We look for a crystal with a minimum optical phonon frequency of 71.0 cm⁻¹, allowing 7.0 cm⁻¹, among 8 crystals with the wurtzite structure. One candidate at a time is calculated with PET-OMat-S in UPET.

Earlier calculations give the bulk modulus for every candidate, as listed below.

| candidate | bulk modulus (GPa) |
|---|---|
| AlSb | 47.0 |
| GaN | 171.4 |
| BN | 360.1 |
| BP | 156.8 |
| ZnTe | 40.7 |
| AlN | 189.3 |
| InN | 119.0 |
| AlAs | 67.0 |

For crystals with the wurtzite structure, previous results suggest a simple guide: where the bulk modulus is higher, the minimum optical phonon frequency is mostly higher as well. The candidates are picked with this in mind.

For ZnTe, the first candidate, the calculated minimum optical phonon frequency is 37.8 cm⁻¹.

Because this is too low, we try AlSb, which has a higher bulk modulus (47.0 GPa), and obtain 50.1 cm⁻¹.

That is too low, so the next candidate has a higher bulk modulus: AlAs, with 67.0 GPa. It gives 73.1 cm⁻¹.

This crystal is the one that was looked for, so the search ends here.